## Density of BN (P6_3/mmc) as a function of biaxial strain in the (0001) plane

Search over biaxial strain in the (0001) plane for BN (P6_3/mmc). Goal: density = 2.317 g/cm³ within 0.007 g/cm³. Runs: rVV10, VASP 6.6.1. Runs are available only at -1, 0, +1 and +2 %.

Start at +2 %. Result: 2.171 g/cm³. Because stretching a crystal usually lowers its density, a value that is too low calls for a step toward 0 %. Run at 0 %: 2.266 g/cm³. From a linear fit to the last two runs, target near -1.1 %. Closest setting -1 % gives 2.316 g/cm³. That meets the tolerance. No further runs needed.